Using PBEsol in VASP, we look for the biaxial strain in the (010) plane that brings the band gap of Sc2SiGeO7 (Cm) to 4.23 eV, within 0.01 eV. Note the two steps: the structures were relaxed with PBE, and the properties were calculated afterwards with a different method. Keep in mind that the settings are fixed in advance. Only 0, +0.8, +1.6 and +2.4 % can be used.

The first run, at 0 %, gives 4.33 eV.
The first run used a setting at one end of the range, and its value came out too high. Only settings on one side remain, so the next run uses +1.6 %. It gives 4.23 eV.
This is within the tolerance, so the search ends after two runs.